Adjusting biaxial strain in the (0001) plane to reach a target density in ZrMoN2 (P-6m2)

The aim is to find the biaxial strain in the (0001) plane at which the density of ZrMoN2 (P-6m2) reaches 6.873 g/cm³, within 0.008 g/cm³, using PBE calculations in Quantum ESPRESSO. Runs are possible only at the following settings: -0.5, 0, +0.5 and +1 %.

At 0 %, the first result is 6.929 g/cm³. So far the result is too high. It is known that stretching a crystal usually lowers its density. Following this, the search moves to +1 % and obtains 6.826 g/cm³. From the last two runs, a straight line puts the target at about +0.54 %. Closest to that is +0.5 %, with a result of 6.876 g/cm³. With this result inside the tolerance, no further runs are needed.